Search among 12 crystals that contain zinc for a mean nearest-neighbour distance of 2.6887 Å within 0.0300 Å, calculating one candidate at a time with LDA in Quantum ESPRESSO.

Candidates and their known mean atomic mass:

| candidate | structure | mean atomic mass (u) |
|---|---|---|
| ZnSnN2 | R3m | 53.0 |
| ZnSnSe2 | I4/mcm | 85.5 |
| ZnAu3 | R-3m | 164.1 |
| Zn3CdSe4 | P-4m2 | 78.1 |
| ZnSiAsP | R3m | 49.8 |
| ZnHgS2 | R3m | 82.5 |
| ZnAlGaSe4 | I-4 | 68.3 |
| Mn6ZnGaN2 | Fm-3m | 49.3 |
| ZnCd3Te4 | P-4m2 | 114.1 |
| ZnIn4CdO8 | F-43m | 54.6 |
| Y2ZnHg | Heusler | 110.9 |
| Ba2ZnMoO6 | Fm-3m | 53.2 |

Earlier results for crystals that contain zinc show that those with a higher mean atomic mass mostly have a larger mean nearest-neighbour distance. This guides the choice.

First candidate: Mn6ZnGaN2, mean nearest-neighbour distance 1.9974 Å. The value lies below the target, and a candidate with a higher mean atomic mass is taken: ZnCd3Te4 (114.1 u), which gives 2.7152 Å. It is within tolerance, so this is the crystal sought.